Our aim was to identify, among 8 crystals that contain nickel, a crystal with a degree of spin polarisation near the Fermi level of 65.65 % to within 3.00 %. Each candidate's degree of spin polarisation near the Fermi level was calculated in turn with HISS in the unnamed plane-wave code.

The mean atomic mass of every candidate is already known and is listed in the table below.

| candidate | structure | mean atomic mass (u) |
|---|---|---|
| CoNi | CsCl type | 58.8 |
| CoNiPd4Sn2 | Pmmm | 97.6 |
| NiAgO2 | R-3m | 49.6 |
| MnAlNi2 | Heusler | 49.8 |
| Fe2NiPt5 | I4/mmm | 143.2 |
| FeNi3 | Cu3Au type | 58.0 |
| CoNi3 | Cu3Au type | 58.8 |
| LiNi8 | I4/mmm | 52.9 |

Since earlier work on crystals that contain nickel found that a higher mean atomic mass usually accompanies a lower degree of spin polarisation near the Fermi level, the candidates were chosen with this in mind.

1. The search opened with NiAgO2, which gave 100.00 %.
2. The result was too high. We therefore chose a candidate with a higher mean atomic mass, CoNi with 58.8 u, and obtained 66.65 %.

The search therefore stopped with this crystal as the one being looked for.